Search over pressure for a wanted minimum direct gap of ZrAl2PbO6 (P4/mmm)

It was to be found at which pressure the minimum direct gap of ZrAl2PbO6 (P4/mmm) comes to 2.68 eV, within 0.01 eV. For this, calculations were run with PBE in VASP 6.6.1. Calculations are restricted to the settings 0, 4, 8, 12 and 16 GPa, and no others can be run.

The search was started at 12 GPa, where 2.71 eV was obtained. Too high a value was obtained, and one run does not show which way to go. A second run at 8 GPa gave 2.68 eV. This lies within the tolerance, and the search was stopped after two runs.